Question: which of 11 crystals of space group Cmce has a volume per atom of 15.50 Å³, within 0.80 Å³? We calculate the volume per atom with MACE-MPA-0 in MACE, one candidate at a time.

For each candidate we already have the mean atomic mass:

| candidate | mean atomic mass (u) |
|---|---|
| LaSb2 | 127.5 |
| LaBi2 | 185.6 |
| K2SnTe3 | 96.6 |
| SnBi | 163.8 |
| YBi2 | 169.0 |
| Ca2OsO4 | 47.8 |
| Ca2RuO4 | 35.0 |
| Hf2Ni3Si4 | 71.7 |
| LaSO | 62.3 |
| LaAs2 | 96.3 |
| RuGe2 | 82.1 |

For crystals of space group Cmce, earlier results point one way: a higher mean atomic mass mostly comes with a larger volume per atom. The choice of candidate follows this. We start with Ca2RuO4, which gives 12.73 Å³. Too low, so we go to a higher mean atomic mass: Ca2OsO4 (47.8 u), which gives 12.82 Å³. Since that is too low, we pick a crystal with a higher mean atomic mass, namely LaSO at 62.3 u. It gives 19.65 Å³. So this is where the search stops. Going by the results so far and the rule we used to pick candidates, the crystal we want should have a mean atomic mass between 47.8 u and 62.3 u. None of the untried candidates falls in that range. The closest we got was Ca2OsO4's, at 12.82 Å³.